### Adjusting pressure to reach a target maximum zone-centre phonon frequency without LO shift in ZrHfPb2O6 (P4/mmm)

For ZrHfPb2O6 (P4/mmm), the pressure is varied until the maximum zone-centre phonon frequency without LO shift comes to 805 cm⁻¹ within 6 cm⁻¹, with each run calculated by LDA in VASP. At present, the calculations can be carried out at 0, 4, 8, 12 and 16 GPa only.

A first run at 0 GPa comes out at 789 cm⁻¹. Too low at the extreme setting means the remaining settings are all on one side. The next run uses 8 GPa and returns 843 cm⁻¹. From the last two runs, a straight line puts the target at about 2.4 GPa. Closest to that is 4 GPa, with a result of 817 cm⁻¹. No available setting gives a result within the tolerance. The target 805 cm⁻¹ falls between the results for 0 GPa and 4 GPa, two neighbours, and 4 GPa comes closest at 817 cm⁻¹. Interpolating in a straight line gives about 2.3 GPa.